Target formation energy among crystals of space group R3m that contain arsenic

One candidate at a time, PBEsol calculations in CP2K 2026.2 give the formation energy of 13 crystals of space group R3m that contain arsenic, until one reaches -0.10 eV/atom within 0.01 eV/atom. For all candidates, the mean atomic mass is known beforehand:

| candidate | mean atomic mass (u) |
|---|---|
| Ga2In5As7 | 88 |
| GaSbAsP | 74 |
| Al2Ga2InAs5 | 68 |
| Al5SbAs4 | 56 |
| AlIn3SbAs3 | 90 |
| Sb3AsSe3 | 97 |
| Ga2AsP | 61 |
| Al8Sb4As3P | 60 |
| InBAsN | 54 |
| GaTlAsP | 95 |
| BiSb6As | 127 |
| GaIn6As6N | 87 |
| In5AsP4 | 77 |

Earlier results for crystals of space group R3m that contain arsenic show that those with a higher mean atomic mass mostly have a higher formation energy, which guides the choice. AlIn3SbAs3 comes first and gives -0.16 eV/atom. To raise the result, Sb3AsSe3 is chosen for its higher mean atomic mass of 97 u. It gives 0.01 eV/atom. A straight line through the last two results puts the target at a mean atomic mass of about 92 u. Of those left, GaTlAsP comes nearest (95 u) and gives -0.06 eV/atom. After three runs, the search ends without a match. The results so far and the rule guiding the search place the wanted mean atomic mass between 90 u and 95 u, and no untried candidate falls in that range. The closest result was that of GaTlAsP, at -0.06 eV/atom.